Which of the crystals that contain europium has the wanted volume per atom

Aim: among 14 crystals that contain europium, find one with a volume per atom of 27.0 Å³, within 0.5 Å³. Candidates are calculated one by one with PBEsol in VASP.

Below, the mean atomic mass of each candidate, known in advance.

| candidate | mean atomic mass (u) |
|---|---|
| EuInCdPd (F-43m) | 121.4 |
| EuLuCl6 (P-6) | 67.5 |
| Eu2TiSnO6 (P4/mmm) | 56.6 |
| EuSiCO (P3m1) | 52.0 |
| CaEuTi2O6 (P4/mmm) | 38.4 |
| EuH2 (fluorite) | 51.3 |
| Eu2SeS (P4/mmm) | 103.7 |
| Eu3Ga (Fm-3m) | 131.4 |
| Eu2MgO3 (Immm) | 62.7 |
| Li2EuAg3 (Cmmm) | 81.6 |
| EuZrSO2 (P4/mmm) | 61.4 |
| EuGa2 (P6/mmm) | 97.1 |
| SrEuAgAuAs2 (P3m1) | 115.7 |
| KEuPt2As2 (P-3m1) | 121.8 |

The choice is guided by earlier results for crystals that contain europium: a higher mean atomic mass has mostly come with a larger volume per atom. The first candidate, EuH2, gives 13.7 Å³. To go up, the next choice is Eu3Ga, whose mean atomic mass of 131.4 u is higher. It gives 27.2 Å³. This crystal fits the target, so the search stops here.